Selection among crystals that contain nitrogen of a crystal with a prescribed effective hole mass

An effective hole mass of 0.41 mₑ, within 0.03 mₑ, is to be found among 10 crystals that contain nitrogen. Calculations with PBE in Quantum ESPRESSO 7.5 are carried out for one candidate at a time. The table below lists the minimum direct gap of the candidates, as obtained in earlier calculations.

| candidate | structure | minimum direct gap (eV) |
|---|---|---|
| LaSc2In2N5 | R3m | 1.31 |
| YScInN3 | P-3m1 | 0.97 |
| ScAl2In2N5 | R3m | 1.08 |
| Sc5GaN6 | Cm | 1.57 |
| ScGa3In4N8 | Pm | 0.52 |
| YInN2 | I4_1/amd | 1.28 |
| Al7InN8 | P3m1 | 1.43 |
| Y6ScInN8 | C2/m | 0.76 |
| Si5PbN8 | I-4 | 2.20 |
| Zr2SiN4 | I-42d | 1.58 |

The choice is guided by a trend seen in earlier results for crystals that contain nitrogen: among them, a larger minimum direct gap mostly goes with a larger effective hole mass.

For the first candidate, Si5PbN8, the calculation gives 1.29 mₑ. The value is too high. The next candidate is therefore YScInN3, whose minimum direct gap is smaller, at 0.97 eV, and for which 0.43 mₑ is obtained. With this, the crystal that was sought has been found.